The question was which of these 10 crystals of two elements has a maximum zone-centre phonon frequency without LO shift of 200.56 cm⁻¹, give or take 6.00 cm⁻¹. I ran the candidates one by one with MACE-MPA-0 in MACE 0.3.16. For guidance I used the mean atomic mass, which is known for all of them:

```
candidate,structure,mean atomic mass (u)
Sr3Sb4,Fdd2,107.13
V2Te3,R-3,96.94
LuBi2,Cmce,197.64
Ge7C,Amm2,65.05
Co3Pd,C2/m,70.80
Cr7Mo6,R-3m,72.28
HfGe,rock salt,125.56
NiW,P4/mmm,121.27
TlS,I4/mcm,118.22
LaIr5,P6/mmm,183.34
```

The choice follows a trend seen for crystals of two elements: where the mean atomic mass is higher, the maximum zone-centre phonon frequency without LO shift is mostly lower.

First up was LaIr5. The result was 170.87 cm⁻¹. The result was below the target. So I went to a lower mean atomic mass and chose NiW (121.27 u). That gave 201.98 cm⁻¹. That matches 200.56 cm⁻¹ within the tolerance. This is the one. It took two runs.